At which pressure does the volume per atom of NbAl4Mo (F222) reach 14.7 Å³, within 0.1 Å³? Calculations with PBE in SIESTA 5.4.2 answer this. Sampling is restricted to 0, 5, 10 and 15 GPa, with nothing in between.

With 0 GPa as the starting point, the value is 16.2 Å³. Next is 5 GPa, chosen because pressure lowers the volume per atom and the value so far is too high. It gives 15.6 Å³.

Not yet far enough. At 10 GPa, further along, the value is 15.1 Å³. By a linear estimate, the target lies at about 14.0 GPa. Running at the nearest setting, 15 GPa, yields 14.7 Å³. This falls within the tolerance, so the search for 14.7 Å³ ends with four runs.